Adjusting the biaxial strain in the (001) plane to reach a set mean nearest-neighbour distance in SrAg2Si2 (I4/mmm)

At which biaxial strain in the (001) plane does the mean nearest-neighbour distance of SrAg2Si2 (I4/mmm) come to 2.672 Å, within 0.002 Å? This was determined from PET-MAD-S 1.6 calculations performed in UPET. Runs are available at 0, +1, +2 and +3 % and at no other settings.

We began at +3 %, which yielded 2.675 Å. The next setting, +1 %, was selected on physical grounds: the value so far was too high, and stretching a crystal usually moves its atoms apart. This run gave 2.658 Å.

As the target lies between the values at +1 % and +3 %, a calculation at +2 % followed. This gave 2.666 Å. Although the target of 2.672 Å is bracketed by the results for +2 % and +3 %, two neighbouring settings, neither lies within the tolerance, so the search stops without a match. The closest result is 2.675 Å, obtained with +3 %. Interpolating linearly, the target would be reached at roughly +2.7 %.